TiPtGe (half-Heusler): finding the share of Pt replaced by Ni that gives the wanted shear modulus

We calculate the shear modulus of TiPtGe (half-Heusler) with r2SCAN in the unnamed code at several values of the share of Pt replaced by Ni, and stop when it reaches 85 GPa within 1 GPa. At present the workflow accepts just the settings 0, 25, 50, 75 and 100 %.

The first result is 73 GPa, at 25 %.

We are below the target, but one result cannot show the direction. A second run at 50 % gives 79 GPa.

Drawing a straight line through the last two results, we expect the target at about 75 %. The closest setting we can use is 75 %, which gives 85 GPa.

This falls within the tolerance, which completes the search in three runs.